We want the biaxial strain in the (100) plane that brings the static permittivity of Mg3CdF8 (Cmmm) to 6.38. A deviation of up to 0.07 is accepted. The runs use PBEsol, in VASP 6.6.1. Calculations can be run at -1.5, 0, +1.5 and +3 %, and at no other setting.

A first calculation at +3 % gives 7.16.

Starting at an extreme setting gave a value that was too high. Only one direction is now open. The next run uses +1.5 % and returns 6.51.

Right direction, too small a step. The next run is at -1.5 %, further on, and gives 6.07.

A linear estimate from the last two points puts the target near +0.6 %. We run at 0 %, the closest setting on offer, and get 6.18.

Settings 0 % and +1.5 % sit next to each other. Their results lie either side of 6.38. Neither falls within the tolerance. The best available is +1.5 %, at 6.51. Drawing a line between the two results gives about +0.9 %.